The biaxial strain in the (010) plane at which AlIn3N4 (Cm) attains a density of 6.54 g/cm³, within 0.01 g/cm³, is sought through calculations with LDA in VASP 6.6.1. The runs are restricted to -2.25, -1.5, -0.75 and 0 %.

At −2.25 % the result is 6.59 g/cm³. With the current value too high, the search moves to −1.5 %, because stretching a crystal usually lowers its density. This setting gives 6.54 g/cm³. This meets the target of 6.54 g/cm³: at −1.5 % the value is 6.54 g/cm³, after two runs.